Finding the strain along [100] under uniaxial stress that gives CuSbS2 (Pnma) a target mean nearest-neighbour distance

Which strain along [100] under uniaxial stress gives CuSbS2 (Pnma) a mean nearest-neighbour distance of 2.321 Å, within 0.001 Å? We address this with r2SCAN calculations in the unnamed plane-wave code. Calculations are available only at -1.5, 0, +1.5 and +3 %.

We begin with 0 %, which gives 2.328 Å.

The current result is too high. It is known that stretching a crystal usually moves its atoms apart. This points to -1.5 %, which yields 2.321 Å.

With this result inside the tolerance, the search stops.